### Selecting one of the crystals of the NiAs type by its Fermi velocity

Calculations with PBEsol in FLEUR are run on 12 crystals of the NiAs type, one after the other, until one has a Fermi velocity of 6.4 ×10⁵ m/s within 0.1 ×10⁵ m/s. The geometries used here come from a prior PBE relaxation.

For each candidate, the mean atomic mass is known in advance. The values are:

```
candidate	mean atomic mass (u)
VN	32.47
TaGe	126.79
MnAs	64.93
MnBi	131.96
BiSb	165.37
CoSn	88.82
TiGe	60.25
GaSn	94.22
TiTe	87.73
NiS	45.38
CrTe	89.80
NbS	62.48
```

The choice is guided by earlier results for crystals of the NiAs type. In these, the Fermi velocity is mostly higher where the mean atomic mass is higher. The first candidate is NbS. Its Fermi velocity comes out at 2.9 ×10⁵ m/s. The result falls short of the target. We move to TaGe, with a higher mean atomic mass of 126.79 u, and get 5.1 ×10⁵ m/s. Drawing a straight line through the last two results gives a mean atomic mass near 164.79 u. Next is BiSb, with 165.37 u. It gives 6.4 ×10⁵ m/s. This meets the target of 6.4 ×10⁵ m/s. The search ends here.